## Biaxial strain in the (0001) plane and the mean nearest-neighbour distance of NbW3SeS7 (P3m1)

This section determines, by rev-vdW-DF2 calculations in VASP, the biaxial strain in the (0001) plane for which the mean nearest-neighbour distance of NbW3SeS7 (P3m1) is 2.4471 Å, within 0.0010 Å. Runs are restricted to the settings -1.5, -0.75, 0, +0.75 and +1.5 %.

Starting at 0 %, the calculation gives 2.4415 Å.

At this stage the result was too low. It is known that stretching a crystal usually moves its atoms apart. Accordingly, the search moved to +1.5 %, where the calculated value was 2.4520 Å.

Drawing a straight line through the two latest results gives about +0.80 % for the target. The run is made at +0.75 %, the nearest available setting, and yields 2.4466 Å.

This result lies within the tolerance, and the search ended.